To find the strain along [0001] under uniaxial stress at which the maximum zone-centre phonon frequency without LO shift of CoSe (NiAs type) comes to 226.9 cm⁻¹ within 4.0 cm⁻¹, we ran r2SCAN calculations in the unnamed plane-wave code. Runs were only possible at -3.6, -2.4, -1.2 and 0 %.

We started at −2.4 %, which gave 251.3 cm⁻¹. Because the value was too high and one run gave no direction, we made a second run at 0 %. It came out at 214.9 cm⁻¹. The last two runs, joined by a straight line, pointed to about −0.8 %. The next run was at −1.2 %, the nearest available setting, and gave 234.2 cm⁻¹. Neither −1.2 % nor 0 % gave a result within the tolerance, although 226.9 cm⁻¹ lay between their results and no setting exists between them. The nearer one was −1.2 %, at 234.2 cm⁻¹. Interpolating linearly gave roughly −0.7 % for the target.